At which share of Se replaced by Te does the formation energy of HfSn2Se6 (single layer) reach −0.2567 eV/atom, within 0.0200 eV/atom? This section answers the question with PBEsol calculations in VASP 6.6.1. Calculations are available at 0, 16.7, 50, 83.3 and 100 % and at no other settings.

At 83.3 %, the first run gives a value of −0.3473 eV/atom. The result lies too low. One point alone does not show the trend, so we add a run at 50 %, which yields −0.4464 eV/atom. The last step went the wrong way. So the next run is on the other side, at 100 %, and gives −0.2682 eV/atom. This is within the tolerance, so the search ends after three runs.